For Ti2SiGe (P-6m2), which biaxial strain in the (0001) plane gives a density of 5.010 g/cm³, within 0.006 g/cm³? We answer this with calculations in Quantum ESPRESSO 7.5, using LDA. Calculations can be run only at the following settings: -2.4, -1.6, -0.8 and 0 %.

Starting at -2.4 %, we obtain 5.049 g/cm³.

So far the result is too high. Given that stretching a crystal usually lowers its density, the setting on the side indicated is -1.6 %, and it yields 5.022 g/cm³.

The direction was right, but the step fell short, so we continue to -0.8 %. The result is 4.991 g/cm³.

The target of 5.010 g/cm³ lies between the results for -1.6 % and -0.8 %, which are neighbouring settings, yet neither result falls within the tolerance. The closer of the two is -1.6 %, with 5.022 g/cm³. A straight line between the two results reaches the target at about -1.29 %.